The task is to find the biaxial strain in the (001) plane at which the mean nearest-neighbour distance of CuAg2Sn (P2_1/m) reaches 2.778 Å, within 0.003 Å. We answer it with PBE calculations in VASP. Here the available settings are -2.4, -1.2, 0, +1.2 and +2.4 %, and results exist for no others.

Starting at 0 %, the result is 2.793 Å. The result up to now is too high. It is known that stretching a crystal usually moves its atoms apart, so the setting should be changed in that sense, and we therefore try −2.4 %, obtaining 2.769 Å. A linear estimate based on the last two runs gives about −1.5 %. The nearest possible setting, −1.2 %, yields 2.780 Å. That is close enough to the target, and the search is complete after three runs.